The aim is to find the biaxial strain in the (100) plane for which PbTiO3 (Amm2) has a density of 7.978 g/cm³, with a tolerance of 0.010 g/cm³. Each run is a calculation with MACE-MPA-0 in MACE 0.3.16. Calculations are available only at the following settings: -3, -2, -1 and 0 %.

At 0 %, the first run gives 7.676 g/cm³. Given that the value is too low and that stretching a crystal usually lowers its density, the appropriate next setting is −2 %. It yields 7.872 g/cm³. From a linear estimate based on the last two runs, the target should lie at about −3.1 %. Running at −3 %, the closest available setting, gives 7.972 g/cm³. Since this is within the tolerance, the search is complete.

The following table gathers the runs discussed above and keeps the order in which they were made.

```
strain (%)  density (g/cm³)
0                     7.676
−2                    7.872
−3                    7.972
```